This search targets a density of 7.11 g/cm³, within 0.02 g/cm³, for La2MoN2O2 (P-6m2). The variable is the pressure, and PBEsol calculations in VASP supply each value. Only the settings 0, 1.5, 3 and 6 GPa enter the calculations, so the answer must come from among them.

At 0 GPa, the first calculation yields 6.95 g/cm³.

The value so far is too low. Since pressure raises the density, the search moves to 3 GPa, which gives 7.07 g/cm³.

The last step helps but does not reach the target. Moving on to 6 GPa yields 7.19 g/cm³.

The search ends without a match. Settings 3 GPa and 6 GPa bracket the target of 7.11 g/cm³, yet both miss it by more than the tolerance. The nearer result belongs to 3 GPa, at 7.07 g/cm³, and a straight line through the two results crosses the target at about 4.0 GPa.